In this exercise, the pressure is varied until the density of MnCdO2 (R-3m) equals 6.90 g/cm³ within 0.03 g/cm³. The values are calculated with SevenNet-l3i5 using SevenNet. Runs may be carried out at 0, 5, 10 and 15 GPa, and at no other settings.

Starting at 0 GPa, we obtain 6.62 g/cm³. We know from physics that pressure raises the density. With the present value too low, the appropriate next setting is 5 GPa, and the calculation there gives 6.88 g/cm³. This value is close enough to 6.90 g/cm³, and the search is complete after two runs.